# Search for a target ionisation energy among films with (100) faces that contain oxygen

Which of 12 films with (100) faces that contain oxygen has an ionisation energy of 7.143 eV, within 0.060 eV? To answer this, the ionisation energy is computed with PBEsol, using GPAW, for one candidate at a time.

Values of the mean nearest-neighbour distance for the candidates are known from earlier calculations and are collected below.

```
candidate,crystal structure,film,mean nearest-neighbour distance (Å)
SrTiO3(100),I4/mcm,11.0 Å,1.991
RbTlO(100),P4/nmm,12.7 Å,2.286
YClO(100),P4/nmm,7.7 Å,2.393
SiO2(100),I4_1/amd,7.0 Å,1.708
ZrTiO4(100),Pmma,7.8 Å,1.919
TaPO5(100),P4/nmm,12.9 Å,1.632
LaNbSi2O8(100),I-4m2,10.3 Å,1.736
TiSiO4(100),Cmmm,9.4 Å,1.785
ScTaO4(100),I-4m2,5.9 Å,1.930
SnO2(100),I4/m,16.0 Å,2.043
Al2O3(100),C2/m,5.8 Å,1.796
SiGeO4(100),P-42_1m,4.3 Å,1.752
```

In earlier results for films with (100) faces that contain oxygen, those with a larger mean nearest-neighbour distance mostly had a lower ionisation energy. The search relies on this trend when choosing candidates.

1. For the first candidate, LaNbSi2O8(100), the calculated ionisation energy is 6.969 eV.
2. This is too low, so the next candidate should have a smaller mean nearest-neighbour distance: SiO2(100), with 1.708 Å. It gives 7.168 eV.

That result is within the tolerance, so this is the crystal that was sought.